**A target density of states near the Fermi level among crystals that contain platinum**

We have 8 crystals that contain platinum. We want one with a density of states near the Fermi level of 0.64 states/eV per atom, give or take 0.02 states/eV per atom. Each candidate is calculated in turn with r2SCAN in Quantum ESPRESSO. Before these calculations, all structures had been relaxed with PBEsol. For each candidate, the mean atomic mass is already known:

```
candidate   structure  mean atomic mass (u)
Fe6CoPt        P4/mmm                  73.6
NiPtSi2        Pmn2_1                  77.5
AgAuPt2          Pmm2                 173.8
Fe2NiPt        P4/mmm                  91.4
ScAlCdPt        F-43m                  94.9
CoNiPt2Si4         Pm                  77.5
Ni2PdPt          Pmm2                 104.7
Fe6PdPt        P4/mmm                  79.6
```

For crystals that contain platinum, mean atomic mass and density of states near the Fermi level tend to rise together. A higher mean atomic mass mostly means a higher density of states near the Fermi level. This trend steers the search.

First candidate: CoNiPt2Si4, with a density of states near the Fermi level of 0.24 states/eV per atom. We are below the target. We pick a crystal with a higher mean atomic mass. That is ScAlCdPt, with 94.9 u, and it gives 0.42 states/eV per atom. Drawing a straight line through the last two results gives about 116.2 u for the mean atomic mass. Of those left, Ni2PdPt (104.7 u) is nearest: 1.27 states/eV per atom. The search ends here without a match. From the results so far and the rule that guided the search, the wanted crystal should have a mean atomic mass between 94.9 u and 104.7 u. None of the untried candidates has a mean atomic mass in that range. The closest result was that of ScAlCdPt, at 0.42 states/eV per atom.